This experiment searches 11 crystals that contain nitrogen for a band gap of 0.802 eV, with a tolerance of 0.040 eV. The band gap of each candidate is obtained separately with PBE in CP2K 2026.2. The crystal structures had been relaxed beforehand with PBEsol.

For each candidate the mean atomic mass is known in advance. The table gives these values.

```
candidate,mean atomic mass (u)
YSc3AlInN6 (Cm),37.47
Zr7HfN8 (C2/m),58.07
YNbSN2 (P-6m2),48.38
Ga3In2AsN4 (P1),56.98
Y2Sc2GaN5 (R3m),40.75
Al2Ga4P3N3 (Cm),38.98
CaZn2N2 (P-3m1),39.77
NbVN2 (Cmc2_1),42.97
HfAlN (Pmn2_1),73.16
Al2B2PN3 (P3m1),18.57
RuWCN (Pmm2),77.73
```

For crystals that contain nitrogen, previous results show that the band gap is mostly smaller where the mean atomic mass is higher. The next candidate is chosen with this in mind.

The first candidate is Ga3In2AsN4, and its band gap comes out at 0.256 eV.

Below target. Next: YSc3AlInN6, lower mean atomic mass (37.47 u). Result: 0.885 eV.

On a linear estimate the target corresponds to a mean atomic mass of about 40.04 u. Among those left, CaZn2N2 lies closest with 39.77 u. Its result is 0.802 eV.

This crystal is therefore the one sought, and no further candidates are examined.